The pressure is sought at which NiIrRu2 (P2/m) has a lattice parameter b of 2.626 Å within 0.002 Å. Each run is an LDA calculation in SIESTA. Runs can be performed at 0, 5, 10 and 20 GPa and at no other setting.

The search begins at 0 GPa, giving 2.639 Å.

The value so far is too high. Since pressure usually shortens the lattice parameters, the next setting is 5 GPa, which gives 2.627 Å.

This meets the target within the tolerance, and no further runs are needed.